This experiment searches 16 crystals that contain caesium for a Young's modulus of 9.91 GPa, with a tolerance of 1.00 GPa. The Young's modulus of each candidate is obtained separately with MACE-MPA-0 in MACE. Values of mean nearest-neighbour distance from earlier calculations are given for all candidates in the table below.

```
candidate            mean nearest-neighbour distance (Å)
CsHg2 (cubic Laves)                                 3.65
Cs4SnO4 (C2/c)                                      2.42
Cs3RbPb4Br12 (Pm)                                   3.15
CsPbBrCl2 (P4/mmm)                                  3.14
CsRbAgAsCl6 (F-43m)                                 2.79
CsCa4AsO3 (P-6m2)                                   2.42
Cs3CuF5 (P4/mbm)                                    2.41
CsTiSeO (Pmm2)                                      2.36
CsNa2Bi (Heusler)                                   3.58
CsTe2Se6 (R-3m)                                     2.73
CsLuTi2O6 (P4/mmm)                                  2.10
Cs2CoNiCl6 (P-3m1)                                  2.67
CsIBr2 (R-3m)                                       3.00
CsScWMoO8 (P3m1)                                    1.96
Cs2Na2Sb2O5 (Cm)                                    2.19
CsRbKScH6 (F-43m)                                   2.33
```

Within crystals that contain caesium, the mean nearest-neighbour distance and the Young's modulus have so far tended to move in opposite directions, those with a larger mean nearest-neighbour distance mostly having a lower Young's modulus. This informs the selection.

CsTe2Se6 is calculated first, giving a Young's modulus of 11.02 GPa.

Since the value lies above the target, CsIBr2 is chosen for its larger mean nearest-neighbour distance of 3.00 Å. Its result is 10.15 GPa.

This is the crystal that was sought, and the search ends.